# On the pressure required for a prescribed density of YSc2N3 (Immm)

The aim is to identify the pressure for which YSc2N3 (Immm) exhibits a density of 5.050 g/cm³ within 0.010 g/cm³. The calculations employ PET-OMAD-S as implemented in UPET. The set of settings at which runs were possible comprises 0, 2, 4, 6 and 8 GPa and no others.

We begin at 8 GPa, which gives 5.205 g/cm³. The current value is too high. As pressure raises the density, the appropriate next setting is 6 GPa, for which the calculation returned 5.157 g/cm³. The straight line through the preceding two runs meets the target at roughly 1.5 GPa. At the nearest available setting, 2 GPa, the result is 5.056 g/cm³. With 5.056 g/cm³ at 2 GPa, the target of 5.050 g/cm³ is reached after three runs.

The runs described above are listed below in the order in which they were carried out.

```
pressure (GPa)	density (g/cm³)
8	5.205
6	5.157
2	5.056
```